## Matching a required volume per atom among crystals of space group C2/m that contain oxygen

Which of 14 crystals of space group C2/m that contain oxygen has a volume per atom of 9.616 Å³, within 0.200 Å³? The volume per atom is calculated with LDA in SIESTA, one candidate at a time. For each candidate, the mean atomic mass is already available:

| candidate | mean atomic mass (u) |
|---|---|
| VO2 | 27.65 |
| Sc2Si2O7 | 23.46 |
| Sc2Ge2O7 | 31.56 |
| Nb2O5 | 37.97 |
| HfCdO3 | 67.78 |
| CoHgPd2O4 | 67.04 |
| YNbO4 | 40.97 |
| Mg3ZnO4 | 25.29 |
| Sr2TiSnO6 | 43.78 |
| NbAlO4 | 30.65 |
| Sr2HfSnO6 | 56.84 |
| Ba2TaBiO6 | 76.06 |
| Li5SbO5 | 21.50 |
| Sr2ZrSnO6 | 48.12 |

Among crystals of space group C2/m that contain oxygen, a higher mean atomic mass has mostly gone with a larger volume per atom in earlier results, and the search uses this as a guide.

1. The first candidate is HfCdO3, with a volume per atom of 13.381 Å³.
2. The result is too high. A crystal with a lower mean atomic mass follows, VO2 at 27.65 u, and gives 10.825 Å³.
3. Since the value lies above the target, Sc2Si2O7 is chosen next for its lower mean atomic mass of 23.46 u. It yields 11.124 Å³.
4. For Sc2Si2O7, the result moved the wrong way. The mean atomic mass is therefore not the only guide. To lower the result, a crystal with a lower mean atomic mass is taken: Li5SbO5 (21.50 u). Its result is 9.643 Å³.

Li5SbO5 meets the target with 9.643 Å³, after four runs.